This section searches 8 crystals with the cubic perovskite structure that contain oxygen for one whose elastic constant C11 equals 322.7 GPa, allowing a deviation of 5.0 GPa. Each candidate is calculated separately in MACE with MACE-MPA-0.

Values of the formation energy, obtained in earlier calculations, are available for all candidates and are given below.

```
candidate  formation energy (eV/atom)
BaPbO3                        -1.8276
KTaO3                         -2.8164
KNbO3                         -2.5905
CaTaO3                        -2.9199
SrTaO3                        -3.0154
SrSnO3                        -2.3394
CaHfO3                        -3.4061
AlInO3                        -2.0186
```

In selecting candidates, use is made of the observation, based on earlier results for crystals with the cubic perovskite structure that contain oxygen, that a higher formation energy is mostly associated with a lower elastic constant C11.

The search begins with AlInO3, for which the calculation gives 238.7 GPa. This value is too low, so a crystal with a lower formation energy is considered next: KNbO3, whose formation energy is -2.5905 eV/atom. It gives 336.6 GPa. A straight line through the last two results places the target at a formation energy of about -2.5093 eV/atom. Of the remaining candidates, SrSnO3 comes nearest, with -2.3394 eV/atom, and it gives 273.7 GPa. The guiding rule, applied to the results gathered so far, confines the formation energy of the wanted crystal to the range from -2.5905 eV/atom to -2.3394 eV/atom. No candidate that remains untried lies in that range, and the search accordingly concludes after three runs. Of the crystals examined, KNbO3 came closest, with 336.6 GPa.